The question addressed here is which of 13 crystals of three elements reaches a longitudinal speed of sound of 6.2 km/s, with a tolerance of 0.1 km/s. It is answered by calculating the longitudinal speed of sound with PET-MAD-S 1.6 in UPET 0.3.1, candidate by candidate.

The mean nearest-neighbour distance of each candidate is known from earlier calculations and is listed below.

```
candidate	mean nearest-neighbour distance (Å)
GaH2F (P4/mmm)	1.76
WMoC (I-4m2)	2.05
Sc2SnSe4 (I-4m2)	2.68
Al4GaSb5 (I-4)	2.67
TiSi4C5 (R3m)	1.90
Ta3NbC4 (Cmmm)	2.22
W3MoSi8 (P2/m)	2.59
In2CN (P4/mmm)	2.35
Ga5As4P (Imm2)	2.42
Mg10Al3Cd (Cm)	2.87
Ba2Se3S (P1)	2.64
TiNbSi4 (Amm2)	2.50
NaMoSe3 (cubic perovskite)	2.70
```

In earlier results for crystals of three elements, those with a larger mean nearest-neighbour distance have, for the most part, a lower longitudinal speed of sound. The selection of candidates takes this into account.

1. The first candidate is Ga5As4P, whose longitudinal speed of sound comes out as 4.9 km/s.
2. With the value too low, Ta3NbC4 is chosen next for its smaller mean nearest-neighbour distance of 2.22 Å. The calculation returns 5.8 km/s.
3. A linear estimate from the two most recent results places the target near a mean nearest-neighbour distance of 2.13 Å. The closest remaining candidate is WMoC (2.05 Å), which yields 6.1 km/s.

With this result inside the tolerance, the crystal sought has been found after three runs.